The question is at which biaxial strain in the (001) plane the effective electron mass of WMoO6 (P2_1/m) reaches 0.58 mₑ, within 0.01 mₑ. This is answered by calculations with rev-vdW-DF2 in VASP 6.6.1. Calculations can be carried out at 0, +0.75, +1.5 and +2.25 % only.

The initial run was done at 0 % and yields 0.51 mₑ. +0.75 % was taken next, giving 0.58 mₑ. This follows because the first run, made at an extreme setting, was too low, so only settings on one side were left. The result is close enough to the target of 0.58 mₑ, and two runs were needed in total.